Which of these 13 crystals of three elements has a maximum zone-centre phonon frequency without LO shift of 744.6 cm⁻¹, give or take 20.0 cm⁻¹? We work through them one by one with r2SCAN runs in VASP. Earlier calculations give the bulk modulus for all candidates, collected in this table.

```
candidate	structure	bulk modulus (GPa)
BaCu2S2	I4/mmm	69.9
Ge3SeS2	P-3m1	66.5
Cd2GeO4	I-42d	83.6
B2AsP	P-4m2	156.2
YSc2N3	P-3m1	193.8
Ca3SnO	Pm-3m	60.5
KTlI2	P-3m1	14.1
In4SbP3	P-43m	60.7
K4CdAs2	R-3m	16.3
Mg3BN3	P4/mmm	126.5
MgCdSe2	R3m	51.0
ZrCrN2	P4/mmm	236.0
Al2InSb3	P3m1	51.7
```

For crystals of three elements, past results show bulk modulus and maximum zone-centre phonon frequency without LO shift mostly rising together: a higher bulk modulus, a higher maximum zone-centre phonon frequency without LO shift. That steers the search.

We started with MgCdSe2. Its maximum zone-centre phonon frequency without LO shift comes out at 283.0 cm⁻¹. Too low, so we chose Mg3BN3, with a higher bulk modulus of 126.5 GPa. It gives 1777.5 cm⁻¹. Linear estimate: a bulk modulus of about 74.3 GPa. The nearest remaining candidate is BaCu2S2 at 69.9 GPa, which gives 297.1 cm⁻¹. A straight line through the last two results puts the target at a bulk modulus of about 87.0 GPa. Of those left, Cd2GeO4 (83.6 GPa) is closest, and it gives 744.3 cm⁻¹. That settles it: this is the crystal we were looking for.